I looked for the strain along [001] under uniaxial stress at which BaO2 (I4/mmm) has a minimum direct gap of 1.998 eV, allowing 0.005 eV either way, and used WC in Quantum ESPRESSO for every run. Before these calculations, the crystal structures were relaxed with HSE06. The available settings are -3, -2, -1 and 0 %. No runs are possible between or beyond these values.

The first run, at 0 %, gave 2.071 eV. The first run, made at the limit of the available settings, produced a value that was too high. All remaining candidates therefore lay on one side of it, and of these I took -1 %, which gave 2.036 eV. Drawing a straight line through the last two results, I expected the target near -2.1 %. The closest setting I could use was -2 %, which gave 2.000 eV. Since this lies within the tolerance, no further runs were needed. The search took three runs in total.